This section looks for a crystal among 11 crystals of space group I2_12_12_1 whose band gap is 2.033 eV, within 0.100 eV. Candidates are calculated one after another with HSE06@PBE in GPAW. Before these calculations, the crystal structures had been relaxed with PBE.

The following table lists the known mean atomic mass of each candidate.

| candidate | mean atomic mass (u) |
|---|---|
| GaBP2 | 35.6 |
| AlGa3Sb2P2 | 67.7 |
| InAgSeS | 83.4 |
| Si3Ge4Sn | 61.7 |
| AlGa3As2P2 | 56.0 |
| LiInTeSe | 82.1 |
| AlGaAsP | 50.7 |
| InAgAsCl | 83.3 |
| MgZnGeO4 | 32.3 |
| SiSeS | 46.4 |
| LiGaAsCl | 46.8 |

Guided by earlier results for crystals of space group I2_12_12_1, the search assumes that a higher mean atomic mass mostly means a smaller band gap.

Starting with SiSeS, the calculation gives 3.512 eV. That is too high, so a crystal with a higher mean atomic mass comes next: Si3Ge4Sn, with 61.7 u. It gives 0.931 eV. Drawing a straight line through the last two points, the target lies near a mean atomic mass of 55.2 u. The closest candidate left is AlGa3As2P2, at 56.0 u, with a result of 1.889 eV. The last two results, joined by a straight line, point to a mean atomic mass near 55.1 u. Next is AlGaAsP, whose mean atomic mass of 50.7 u is the closest remaining. The result is 2.029 eV. This is the crystal that was looked for, so the search ends here.